## Finding the biaxial strain in the (10-10) plane at which Si7Ge9 (P3m1) has the desired mean nearest-neighbour distance

At what biaxial strain in the (10-10) plane does the mean nearest-neighbour distance of Si7Ge9 (P3m1) reach 2.4156 Å, within 0.0006 Å? This is determined by calculations with MACE-MPA-0 in MACE 0.3.16. Calculations are possible at 0, +0.5, +1 and +1.5 % and at no other settings.

The search begins at 0 %, with a result of 2.4112 Å. The value obtained is too low. Physically, stretching a crystal usually moves its atoms apart. The search accordingly proceeds to +1 %, with a result of 2.4191 Å. The last two runs, joined by a straight line, point to about +0.56 %. At +0.5 %, the nearest setting available, the result is 2.4154 Å. This is within the tolerance, and the search ends here.